Among 8 crystals that contain caesium, we want one whose elastic constant C11 comes to 31.7 GPa, within 2.0 GPa. Calculations run one candidate at a time with LDA in the unnamed plane-wave code.

Earlier calculations give the mean nearest-neighbour distance of each candidate, listed below.

| candidate | structure | mean nearest-neighbour distance (Å) |
|---|---|---|
| Cs3TaO8 | I-42m | 1.86 |
| Cs2PdC2 | P-3m1 | 2.18 |
| Cs2RbTaS8 | I-42m | 2.40 |
| Cs2RbTaO8 | I-42m | 1.85 |
| Cs2TiI5Br | I4mm | 2.92 |
| CsRb2TaO8 | I-42m | 1.84 |
| Cs2TaNbO6 | P4/mmm | 2.20 |
| Cs2GeI5Br | I4mm | 2.93 |

Past results for crystals that contain caesium point the way: a larger mean nearest-neighbour distance has mostly come with a lower elastic constant C11, and the choice follows from that.

First up is Cs3TaO8, with an elastic constant C11 of 82.0 GPa. The value lies above the target, and Cs2PdC2, whose mean nearest-neighbour distance of 2.18 Å is larger, is tried next. The result is 38.7 GPa. Drawing a straight line through the last two points, the target should sit at a mean nearest-neighbour distance near 2.23 Å. The closest remaining candidate is Cs2TaNbO6 at 2.20 Å, which gives 400.3 GPa. This time the rule of thumb did not hold: Cs2TaNbO6 took us further from the target. So the mean nearest-neighbour distance is not all that matters here. The search goes on. Being too high, this points towards a larger mean nearest-neighbour distance. The candidate Cs2GeI5Br, with a mean nearest-neighbour distance of 2.93 Å, gives 31.0 GPa. This crystal meets the requirement, which finishes the search after four runs.